The strain along [001] under uniaxial stress that gives MnFe2Ni2 (I4mm) a chosen volume per atom

This entry finds the strain along [001] under uniaxial stress at which the volume per atom of MnFe2Ni2 (I4mm) reaches 10.826 Å³, within 0.007 Å³. Calculations with PBE in VASP supply each value. Only the settings -1, 0, +1 and +2 % are available for this search.

A first run at +2 % returns 10.882 Å³.

So far the result is too high, and stretching a crystal usually gives it more volume. The next run therefore uses +1 % and yields 10.844 Å³.

The last step moved the right way but not far enough, so the next run goes further, to 0 %. It gives 10.810 Å³.

The search ends without a match. The results for 0 % and +1 %, two adjacent settings, enclose 10.826 Å³ but both miss the tolerance. Of the two, 0 % comes closest with 10.810 Å³. Interpolating linearly between them gives an estimate of about +0.5 %.